Which strain along [11-20] under uniaxial stress brings the minimum direct gap of Si5SnC6 (P3m1) to 2.18 eV? We accept results within 0.01 eV. Each run is done with GPAW at the LDA level. Runs can be done at -3, -1.5, 0, +1.5 and +3 % and nowhere else. Any answer has to come from one of these settings.

We start at 0 %. The result is 2.44 eV. The value is above the target. To find the direction, a second run is made at -3 %. The result is 2.19 eV. The result falls within the tolerance. The search is done, with two runs in total.